## Screening of crystals of space group P4/mmm that contain ruthenium by density of states near the Fermi level

Calculations with PBEsol in FLEUR were made, one candidate at a time, to find which of 10 crystals of space group P4/mmm that contain ruthenium had a density of states near the Fermi level of 0.46 states/eV per atom within 0.04 states/eV per atom. The structures used here came from an earlier relaxation with PBE.

The table below lists the known mean atomic mass of each candidate.

| candidate | mean atomic mass (u) |
|---|---|
| BaSrRu2O6 | 52.31 |
| NiCu2Ru | 71.71 |
| CoRuSi4 | 45.39 |
| Fe2NiRu | 67.86 |
| ScHfRu2 | 106.40 |
| IrRuSi4 | 67.61 |
| NiPt2Ru | 137.48 |
| TaCo2Ru | 99.97 |
| NiRuSi4 | 45.35 |
| Fe2CoRu | 67.92 |

For crystals of space group P4/mmm that contain ruthenium, a higher mean atomic mass had mostly gone with a higher density of states near the Fermi level in earlier results, and this was used to decide which candidate to try.

The first candidate was TaCo2Ru, with a density of states near the Fermi level of 1.07 states/eV per atom. This was too high, so a crystal with a lower mean atomic mass came next: Fe2NiRu, whose mean atomic mass was 67.86 u. It gave 1.72 states/eV per atom. With Fe2NiRu, the result moved away from the target despite its mean atomic mass. The rule of thumb did not hold here, and the search went on. Since the value exceeded the target, NiRuSi4, with its lower mean atomic mass of 45.35 u, was taken next, giving 0.35 states/eV per atom. From the last two results, a linear estimate placed the target near a mean atomic mass of 47.16 u. The candidate closest to this, CoRuSi4 with 45.39 u, gave 0.44 states/eV per atom. Its result matched 0.46 states/eV per atom within the tolerance, which made it the crystal looked for.